How we picked a crystal by its shear modulus from crystals of space group R3m

Among 14 crystals of space group R3m, we looked for a crystal whose shear modulus came to 46 GPa, to within 3 GPa, running PET-OMAD-S in UPET for one candidate at a time. From earlier calculations we already had the mean nearest-neighbour distance of each candidate, listed below.

| candidate | mean nearest-neighbour distance (Å) |
|---|---|
| Si5Ge2Sn3 | 2.462 |
| LuScBiSb | 2.952 |
| Sc3GaInN5 | 2.214 |
| Ga3InSb3As | 2.580 |
| In4SbP3 | 2.574 |
| RbLaAsCl | 3.067 |
| ZrSiGe4N8 | 1.931 |
| ZnBeS2 | 2.150 |
| Ga8Bi2SbP5 | 2.413 |
| Sn2Pb5Se2S5 | 2.943 |
| Li4Au2SnPb | 2.773 |
| Al3In2As2P3 | 2.412 |
| Tl3SbSe3 | 2.817 |
| Hg5Te4Se | 2.771 |

Among crystals of space group R3m, earlier results showed a larger mean nearest-neighbour distance mostly going with a lower shear modulus, and that guided which candidate we picked.

1. First up was Ga3InSb3As. Its shear modulus was 26 GPa.
2. It was too low, so we went for a crystal with a smaller mean nearest-neighbour distance. That was Al3In2As2P3, at 2.412 Å, and it came out at 33 GPa.
3. The linear estimate from the last two results gave a mean nearest-neighbour distance of about 2.100 Å for the target. Nearest among the rest was ZnBeS2, at 2.150 Å, with a result of 44 GPa.

That result met the target, and we were done after three runs.